For ZnCd2Te3 (Cm), the aim is a uniaxial stress of 0.222 GPa within 0.040 GPa, reached by varying the strain along [001] under uniaxial stress. The runs use PET-MAD-S 1.6 in UPET 0.3.1. Runs can be carried out at -1, -0.5, +0.5 and +1 %, and at no other setting.

At −1 %, the initial run gives −0.421 GPa.

The value obtained so far is too low. Since more stretching needs more tensile stress, the next run uses +0.5 %, which gives 0.246 GPa.

With the result inside the tolerance, the search is complete after two runs.